## Target Young's modulus among crystals of space group P-6m2

Which of 14 crystals of space group P-6m2 has a Young's modulus of 124.80 GPa, within 10.00 GPa? Candidates are calculated one at a time with SevenNet-0 in SevenNet.

Previous calculations give the mean nearest-neighbour distance of all candidates. They are shown in the following table.

| candidate | mean nearest-neighbour distance (Å) |
|---|---|
| Ta2CO | 2.234 |
| Co3Ni5Ru2 | 2.492 |
| AlCo2Ag | 2.566 |
| Na3BrCl2 | 2.888 |
| GaInBi2O6 | 2.119 |
| TaNbN2 | 2.233 |
| TaRh6Mo | 2.721 |
| TaInO2 | 2.253 |
| Ti6AlSn | 2.868 |
| LiNbS2 | 2.509 |
| TiNb3N4 | 2.217 |
| Zn5Co3Ru2 | 2.591 |
| Ti3TaCN3 | 2.067 |
| Hf2V | 2.829 |

For crystals of space group P-6m2, earlier results link the mean nearest-neighbour distance to the Young's modulus. Those with a larger mean nearest-neighbour distance mostly have a lower Young's modulus. The search makes use of this trend. The search starts with TaInO2, which gives 62.34 GPa. Since the value is too low, GaInBi2O6 is taken next for its smaller mean nearest-neighbour distance of 2.119 Å. The result is 104.63 GPa. The value lies below the target. The next choice is Ti3TaCN3, with a smaller mean nearest-neighbour distance of 2.067 Å. It gives 126.24 GPa. The target is met by Ti3TaCN3, at 126.24 GPa. In total, three runs were made.